The aim is to identify which of 11 crystals of space group P2/m has a maximum zone-centre phonon frequency without LO shift of 685.5 cm⁻¹, within 10.0 cm⁻¹. The maximum zone-centre phonon frequency without LO shift is calculated for one candidate at a time with PBEsol in Quantum ESPRESSO 7.5. Values of bulk modulus from earlier calculations are given for all candidates in the following table.

| candidate | bulk modulus (GPa) |
|---|---|
| YSc2InN4 | 190 |
| SiGe2SnO8 | 231 |
| BaCaMg4As4 | 51 |
| Sc2AlInN4 | 212 |
| MgAlSe2I | 34 |
| Y2ScAlN4 | 189 |
| Al2CuAu | 123 |
| GaInAg2O4 | 138 |
| Al2CuAg | 114 |
| YScGaInN4 | 175 |
| Y2ScInN4 | 179 |

For crystals of space group P2/m, earlier results indicate that the maximum zone-centre phonon frequency without LO shift is mostly higher where the bulk modulus is higher. The candidates are chosen on this basis.

BaCaMg4As4 was calculated first and yielded 303.4 cm⁻¹. As the last result is too low, YSc2InN4, with a higher bulk modulus (190 GPa), was calculated next and gave 612.4 cm⁻¹. A linear estimate from the last two points places the target near a bulk modulus of 223 GPa. The closest remaining candidate is SiGe2SnO8, at 231 GPa, which yielded 847.5 cm⁻¹. A straight line through the last two results put the target at a bulk modulus of about 203 GPa. Of the remaining candidates, Sc2AlInN4 came nearest (212 GPa) and gave 679.3 cm⁻¹. With this result inside the tolerance, the search among the crystals was concluded after four runs.